At which share of Pb replaced by Mg does the volume per atom of PbSe (rock salt) equal 23.10 Å³, within 0.40 Å³? r2SCAN calculations in GPAW are used to answer this. Runs are available at 0, 25, 50, 75 and 100 % and at no intermediate or further settings.

At 50 %, the first calculation gives 25.61 Å³. The result is too high. A second run at 100 % is needed to see the direction of the change and gives 20.49 Å³.

A straight line through the last two runs reaches the target at about 75 %. The nearest available setting is 75 %, which gives 23.29 Å³. The result is within the tolerance, which ends the search. In total, three runs were needed.

The table below records each of the runs described above in the sequence in which they were carried out.

<table>
<tr><th>share replaced (%)</th><th>volume per atom (Å³)</th></tr>
<tr><td>50</td><td>25.61</td></tr>
<tr><td>100</td><td>20.49</td></tr>
<tr><td>75</td><td>23.29</td></tr>
</table>